Which of 14 crystals that contain silver has a band gap of 0.97 eV, within 0.06 eV? The band gap is calculated with LDA in Quantum ESPRESSO, one candidate at a time. Geometries come from a prior relaxation with PBEsol.

The mean atomic mass of each candidate is already known:

| candidate | mean atomic mass (u) |
|---|---|
| NiCuAgSn (F-43m) | 87.20 |
| AlAgO2 (P6_3/mmc) | 41.71 |
| AgAu (P4/mmm) | 152.42 |
| Ag2GeTe3 (Cc) | 111.86 |
| ScAg2 (I4/mmm) | 86.90 |
| KAgO2 (Cmcm) | 44.74 |
| Ba6AgBiN2 (P-6m2) | 116.88 |
| NaAgH2F4 (C2/m) | 26.11 |
| CdAg2SiS4 (I-42m) | 60.56 |
| CsAg2PS4 (I-42m) | 63.48 |
| BaAg2S2 (P-3m1) | 83.44 |
| NaAgBr2 (P4/mmm) | 72.67 |
| ZnAg2SiS4 (I-4) | 54.68 |
| Ga2CuAgSe4 (I-4) | 78.34 |

Among crystals that contain silver, those with a higher mean atomic mass have mostly had a smaller band gap in earlier results, and the choice of candidates follows this.

For AgAu, the first candidate, the band gap is 0.00 eV.

Too low. Next is Ag2GeTe3, whose mean atomic mass is lower at 111.86 u, giving 0.00 eV.

This is too low, so a crystal with a lower mean atomic mass comes next: NaAgBr2, with 72.67 u. It gives 0.68 eV.

By a straight line through the last two results, the target lies at a mean atomic mass of about 55.96 u. ZnAg2SiS4 (54.68 u) is nearest and yields 1.47 eV.

The last two results, joined by a straight line, reach the target at a mean atomic mass of about 66.07 u. Of the remaining crystals, CsAg2PS4 with 63.48 u is closest. It gives 1.02 eV.

The result is within the tolerance, and this crystal is the one sought.